**Finding the biaxial strain in the (001) plane that gives Ca4Sb2O (I4/mmm) a chosen density**

This search uses PET-OMat-S in UPET 0.3.1 to find the biaxial strain in the (001) plane at which Ca4Sb2O (I4/mmm) reaches a density of 3.89 g/cm³ within 0.01 g/cm³. Runs were not possible at arbitrary settings. We could use -3, -2, -1 and 0 % and no others.

Our first calculation is at 0 %. The result is 3.84 g/cm³.

The result so far is too low. Since stretching a crystal usually lowers its density, the next setting should lie on the side that corrects this, so we ran -1 %, which gave 3.89 g/cm³. This meets the target within the tolerance, and the search stops here. All together, two runs were made.